Candidates: 10 crystals of space group I-4. Target formation energy −2.4862 eV/atom ± 0.0800 eV/atom. One calculation per candidate, PBEsol, VASP 6.6.1. Candidates with their mean nearest-neighbour distance, as calculated before:

| candidate | mean nearest-neighbour distance (Å) |
|---|---|
| Al4GaAs5 | 2.458 |
| SrW2PbO8 | 1.928 |
| GaAgSnS4 | 2.337 |
| TiHg2Se4 | 2.478 |
| ZnGa2S4 | 2.290 |
| AlCdSbS4 | 2.362 |
| HfSnS4 | 2.391 |
| In2CdS4 | 2.482 |
| HfTiS4 | 2.278 |
| LaScTa2O8 | 1.963 |

For crystals of space group I-4, earlier results give a trend: where the mean nearest-neighbour distance is larger, the formation energy is mostly higher. The choice of candidates follows this.

1. Run 1, LaScTa2O8: formation energy −3.2194 eV/atom.
2. This is too low, so the next candidate has a larger mean nearest-neighbour distance: ZnGa2S4, with 2.290 Å. It gives −0.7530 eV/atom.
3. Above target. The next candidate, HfTiS4, has a smaller mean nearest-neighbour distance of 2.278 Å and returns −1.1225 eV/atom.

Result of the search: none. The target was −2.4862 eV/atom, and the results together with the guiding rule narrowed the mean nearest-neighbour distance of the wanted crystal to the range 1.963 Å to 2.278 Å. The untried candidates all lie outside it. Of the three runs made, the one for LaScTa2O8 came nearest, with −3.2194 eV/atom.